Target: band gap = 3.9 eV ± 0.1 eV. Candidates: 11 crystals of space group P-4m2. Method: PBE0@PBE in GPAW, one candidate per run. Crystal structures were relaxed beforehand with r2SCAN. The mean atomic mass of each candidate, known beforehand, is given in the table.

| candidate | mean atomic mass (u) |
|---|---|
| Zr3HfSe8 | 90 |
| CdPbSe2 | 119 |
| Mg3CdO4 | 31 |
| AlInP2 | 51 |
| AlB3N4 | 14 |
| CdZnS2 | 60 |
| Al2PN | 25 |
| Zr3HfO8 | 48 |
| Si7Ge | 34 |
| Cd2SeS | 84 |
| GaInP2 | 62 |

The choice is guided by earlier results for crystals of space group P-4m2, in which a higher mean atomic mass was mostly accompanied by a smaller band gap.

Starting with GaInP2, the calculated band gap is 2.3 eV. Since the value lies below the target, Mg3CdO4 is chosen for its lower mean atomic mass of 31 u. It yields 3.9 eV. This is the crystal sought. The search is complete after two runs.